The task is to find, among 11 crystals that contain sodium, one with a band gap of 0.73 eV, give or take 0.09 eV. Each candidate is calculated in turn with LDA in Quantum ESPRESSO. Each candidate's volume per atom is already known from past calculations. The table gathers them in one place.

| candidate | volume per atom (Å³) |
|---|---|
| NaZrNbPbO6 (F-43m) | 13.004 |
| Na4TaNb3O12 (Im-3m) | 12.019 |
| NaTaSO2 (P4/mmm) | 14.861 |
| Na2PdC2 (P-3m1) | 16.999 |
| NaGaTe2 (I4/mcm) | 26.528 |
| NaSbTe2 (R-3m) | 29.769 |
| NaLiZn3Te4 (P-43m) | 26.961 |
| NaLiO (P6_3/mmc) | 9.880 |
| NaInO2 (R-3m) | 11.904 |
| NaYAsBr (R3m) | 25.318 |
| Na2NbSbO6 (Fm-3m) | 11.898 |

Among crystals that contain sodium, a larger volume per atom usually goes with a smaller band gap. The search uses this as a guide.

First up is NaLiZn3Te4, with a result of 1.04 eV. The result is too high. The next pick is NaSbTe2, with a larger volume per atom of 29.769 Å³. It returns 0.67 eV. This crystal is the one the search was looking for.